My aim was a crystal with a minimum direct gap of 1.295 eV, within 0.100 eV, chosen from 12 crystals that contain zinc. I calculated each candidate's minimum direct gap in turn with PBE in VASP 6.6.1.

The table below lists the volume per atom for every candidate, taken from earlier calculations.

| candidate | structure | volume per atom (Å³) |
|---|---|---|
| LiZnSb | P6_3mc | 20.78 |
| ZnGeSn2O4 | Cm | 17.10 |
| Zn3Be2Hg3S8 | P3m1 | 21.02 |
| Mg3ZnO4 | C2/m | 9.73 |
| MgZnO2 | Pmmn | 9.90 |
| MgZn2TeS2 | Imm2 | 24.19 |
| Zn2Cd3S5 | R3m | 23.66 |
| MgZn6CdS8 | P-42m | 21.22 |
| ZnCd3Se4 | P3m1 | 28.26 |
| Zn4B3SbO10 | Cm | 11.97 |
| Zn3PbS4 | R3m | 23.29 |
| Mg2Zn3Te4Se | R3m | 30.14 |

Earlier results offer a useful hint for crystals that contain zinc. Those with a larger volume per atom mostly have a smaller minimum direct gap, so I chose with that in mind.

The first candidate is Zn2Cd3S5, and its minimum direct gap comes out as 1.178 eV.

The result is below the target, so I picked Zn3PbS4, whose volume per atom is smaller at 23.29 Å³. It gives 1.324 eV.

That value is what I was looking for, so the search ends with this crystal.